At what biaxial strain in the (10-10) plane does the band gap of CdZnS2 (P3m1) equal 1.77 eV to within 0.01 eV? This is determined by SCAN calculations in VASP. Before the calculations reported here, each structure was relaxed using PBEsol. The set of permitted settings is restricted to 0, +1, +2 and +3 %.

The first run, at +2 %, gives 1.58 eV. The value falls short of the target, and the direction of the dependence is not yet known. A second run at +3 % gives 1.48 eV.

From the last two runs a linear estimate gives about +0.1 %, so the next run is at 0 %, the nearest setting to it. It returns 1.77 eV. With this result the target of 1.77 eV is reached within the tolerance, and the search stops.